Take KNa2CuO2 (I4mm). Which pressure gives it a volume per atom of 14.307 Å³, to within 0.200 Å³? We'll find out by running r2SCAN in VASP. We can't pick any setting we like. We can run at 0, 4, 8 and 12 GPa, and only there.

The first run is at 0 GPa, and it gives 16.722 Å³. So far the value is too high. We know that pressure lowers the volume per atom. So the next setting is 4 GPa. It gives 15.039 Å³.

We're closer, but not there yet. Keep going, to 8 GPa. That gives 14.238 Å³. That is inside the tolerance. We end the search after three runs.